Among 9 crystals of space group F222, we look for one with a minimum optical phonon frequency of 114.2 cm⁻¹ ± 3.0 cm⁻¹. Candidates are calculated one by one with PBEsol in the unnamed code. Known beforehand is the mean atomic mass of every candidate:

\begin{tabular}{lr}
\hline
candidate & mean atomic mass (u) \\
\hline
WSiGe & 94.9 \\
HfTiSi4 & 56.4 \\
TiWSi4 & 57.3 \\
TiNbSi2Ge2 & 57.0 \\
TiVSi4 & 35.2 \\
ScVSi4 & 34.7 \\
TiVSi2Ge2 & 50.0 \\
MoSiGe & 65.6 \\
HfTiSi2Ge2 & 71.3 \\
\hline
\end{tabular}

For crystals of space group F222, a higher mean atomic mass has mostly gone with a lower minimum optical phonon frequency in earlier results, and the choice follows this.

First candidate: TiNbSi2Ge2, with 126.8 cm⁻¹.

Too high, so next a crystal with a higher mean atomic mass: MoSiGe, at 65.6 u. It gives 113.8 cm⁻¹.

That is the crystal we were looking for, found after two runs.